**Search for the biaxial strain in the (110) plane that gives B2AsN (P-4m2) a target strain normal to the plane**

The search concerns B2AsN (P-4m2): which biaxial strain in the (110) plane gives a strain normal to the plane of 0.32 %, within 0.06 %? It is carried out with PBEsol in VASP. Runs are restricted to the settings -1, -0.5, +0.5 and +1 %.

At +0.5 %, the first result is -0.31 %.
The value so far is too low. Since a crystal that is stretched in a plane usually gets thinner across it, -0.5 % was run next. It gave 0.31 %.
With this, the target of 0.32 % is matched within the tolerance. The search ends here.